Problem: at which share of Te replaced by Se does the formation energy of Ag2As2Te3S3 (Cm) reach 0.016 eV/atom, within 0.002 eV/atom? Calculations with PBEsol in the unnamed code answer this. The set of settings for which results can be obtained is limited to 0, 33.3, 66.7 and 100 %.

A first calculation at 33.3 % returns 0.045 eV/atom.

Too high, direction unknown. Second run at 100 %: 0.016 eV/atom. The tolerance is met, so no further run is needed.